To find which of 11 crystals of space group P3m1 that contain phosphorus has an elastic constant C12 of 38 GPa within 1 GPa, candidates are calculated one at a time with PET-OMAD-S in UPET. Earlier calculations give the mean nearest-neighbour distance of each candidate, as listed below.

```
candidate   mean nearest-neighbour distance (Å)
Al3AsPN                                   2.158
GaInSbP3                                  2.487
AlIn2P3                                   2.451
AlBiAsP                                   2.507
Al6Sb2AsP3                                2.432
GaInAsP3                                  2.409
GaIn2P3                                   2.449
Nb6WP5C2                                  2.402
Al2In6AsP7                                2.481
AlGa2AsP2                                 2.372
In3As2P                                   2.590
```

The choice is guided by a trend seen in earlier results for crystals of space group P3m1 that contain phosphorus: those with a larger mean nearest-neighbour distance mostly show a lower elastic constant C12.

First, Al3AsPN is calculated. Its elastic constant C12 is 66 GPa.

To bring the value down, a crystal with a larger mean nearest-neighbour distance is chosen: AlGa2AsP2, at 2.372 Å. It gives 48 GPa.

A linear estimate places the target at a mean nearest-neighbour distance of about 2.491 Å. The nearest candidate still available is GaInSbP3, with 2.487 Å, and its result is 70 GPa.

The result for GaInSbP3 moved away from the target, against the rule of thumb, so the mean nearest-neighbour distance is not all that counts. The search continues. To bring the value down, a crystal with a larger mean nearest-neighbour distance is chosen: In3As2P, at 2.590 Å. It gives 38 GPa.

This crystal is the one that was looked for, so the search ends after four runs.